## The pressure required for a given density of LiZnAuSn (F-43m)

The question considered here is at which pressure the density of LiZnAuSn (F-43m) reaches 9.80 g/cm³, to within 0.03 g/cm³. It is answered by calculations with r2SCAN in the unnamed plane-wave code. The available settings are restricted to 0, 1.5, 3, 4.5 and 6 GPa, and no intermediate values can be computed.

Starting at 0 GPa, one obtains 9.23 g/cm³.

The value obtained so far is too low. Since pressure raises the density, the next run is made at 3 GPa, which gives 9.56 g/cm³.

On a linear estimate from the preceding two runs, the target should be met near 5.2 GPa. The next run is at 4.5 GPa, the nearest setting available, and gives 9.71 g/cm³.

According to a straight line through the last two points, the target lies at about 5.4 GPa. Of the available settings, 6 GPa is nearest. It yields 9.86 g/cm³.

Between the adjacent settings 4.5 GPa and 6 GPa the result passes the target of 9.80 g/cm³, yet neither falls within the tolerance. Interpolating linearly gives about 5.4 GPa as the point where the target would be reached. Of the two, 6 GPa comes closest, at 9.86 g/cm³.

For reference, every run is collected below in the order of execution.

```
pressure (GPa)	density (g/cm³)
0	9.23
3	9.56
4.5	9.71
6	9.86
```